For Cd5Te4Se (I-4), the strain along [110] under uniaxial stress is sought at which the volume per atom equals 32.45 Å³ within a tolerance of 0.01 Å³. The volume per atom is calculated with LDA using SIESTA. Calculations are available only at 0, +1.5, +3 and +4.5 %.

The search begins at 0 %, where the result is 32.24 Å³. So far the result is too low. It is known that stretching a crystal usually gives it more volume. The search therefore moves to +1.5 %, and the result there is 32.34 Å³. A straight line through the last two runs reaches the target at about +3.1 %. The nearest available setting lies at +3 %, where the result is 32.45 Å³. This is within the tolerance of the target, and the search ends here.